Using VASP 6.6.1 with PBEsol, the formation energy is calculated for one candidate at a time, to find which of 15 crystals that contain strontium has a value of -0.7594 eV/atom, within 0.1000 eV/atom.

The mean nearest-neighbour distance of each candidate is already known from earlier calculations and is listed in the table below.

```
candidate,structure,mean nearest-neighbour distance (Å)
Sr2TiI2N2,I4/mmm,2.52
BaSrHf2Pt4Bi4,R3m,2.78
Sr4H4Br3Cl,I4mm,2.69
Sr2Tl2PN,Pmmm,2.57
SrGeO3,cubic perovskite,2.06
Sr2YTaO6,Amm2,2.08
BaSrS3,I4_1md,2.64
SrCaTiSnO6,P4mm,2.08
SrGa2,P6/mmm,2.79
CsSrCl3,cubic perovskite,3.04
CsSrBrCl2,P4mm,3.00
BaSrGa4Te8,C2,2.76
BaSrZrVO6,F-43m,2.12
SrSnPb,P6_3/mmc,3.12
SrHf3O6,P4/mmm,2.18
```

Previous results for crystals that contain strontium indicate that the formation energy is mostly higher where the mean nearest-neighbour distance is larger. This relation guided the search.

Starting with SrGa2, the formation energy comes out as -0.5197 eV/atom. This is too high, so the next candidate has a smaller mean nearest-neighbour distance: Sr4H4Br3Cl, with 2.69 Å. It gives -1.5382 eV/atom. The last two results give a straight line. The target lies at a mean nearest-neighbour distance of about 2.77 Å. Of the candidates left, BaSrHf2Pt4Bi4 is closest (2.78 Å). It gives -0.7235 eV/atom. With this value inside the tolerance, this crystal is the one that was looked for.